## Target Debye temperature among crystals with the fcc structure

Calculations with RPBE in GPAW 26.7.0 are made one candidate at a time to find which of 8 crystals with the fcc structure has a Debye temperature of 442.7 K, within 10.0 K. Values of volume per atom for all candidates are available from previous calculations:

| candidate | volume per atom (Å³) |
|---|---|
| Ni | 11.121 |
| Ir | 14.621 |
| Ru | 13.992 |
| Cu | 12.512 |
| Ti | 17.815 |
| Ag | 18.616 |
| Pt | 15.882 |
| Al | 16.810 |

Among crystals with the fcc structure, those with a larger volume per atom have mostly had a lower Debye temperature in earlier results, and the search uses this as a guide.

1. First, Ti is calculated. Its Debye temperature is 369.5 K.
2. Too low. Moving to a smaller volume per atom, the next candidate is Al (16.810 Å³), with a result of 445.8 K.

The target of 442.7 K is met by Al, at 445.8 K. The search took two runs.